This search looks for the biaxial strain in the (0001) plane that brings the band gap of Zn2GeSnO6 (R3) to 1.121 eV within 0.010 eV, using VASP with PBE. Only the following settings are available for runs: -1.5, -0.75, 0, +0.75 and +1.5 %.

At 0 %, the first calculation comes out at 1.177 eV.
We are above the target, but one run does not give us a slope. At −0.75 %, the next run gives 1.221 eV.
Going by a straight line through the two latest results, the target should be at roughly +0.95 %. So we take +0.75 %, the nearest available, and obtain 1.126 eV.
This meets the target within the tolerance. The search took three runs in total.